A transverse speed of sound of 2.86 km/s, within 0.07 km/s, is wanted from one of 15 crystals with the fcc structure. Calculations with MACE-MPA-0 in MACE test the candidates one after another. Earlier calculations give the mean nearest-neighbour distance of each candidate:

| candidate | mean nearest-neighbour distance (Å) |
|---|---|
| Mg | 3.19 |
| Rh | 2.71 |
| Ir | 2.73 |
| Ni | 2.49 |
| Ca | 3.92 |
| Pt | 2.81 |
| Al | 2.86 |
| Pd | 2.80 |
| La | 3.73 |
| Pm | 3.66 |
| Y | 3.58 |
| Hf | 3.16 |
| Fe | 2.44 |
| Tc | 2.75 |
| Pb | 3.54 |

Among crystals with the fcc structure, those with a larger mean nearest-neighbour distance mostly have a lower transverse speed of sound, according to earlier results. The search follows this.

The first calculation, for Y, gives a transverse speed of sound of 2.19 km/s. This lies below the target. We move to a smaller mean nearest-neighbour distance and pick Hf (3.16 Å). It gives 1.51 km/s. With Hf, the value moved away from the target. So the mean nearest-neighbour distance does not settle the result by itself. We keep searching. Since the value is too low, the next candidate has a smaller mean nearest-neighbour distance. That is Fe, with 2.44 Å. Its result is 2.90 km/s. The target was 2.86 km/s, and this crystal meets it. We stop after three runs.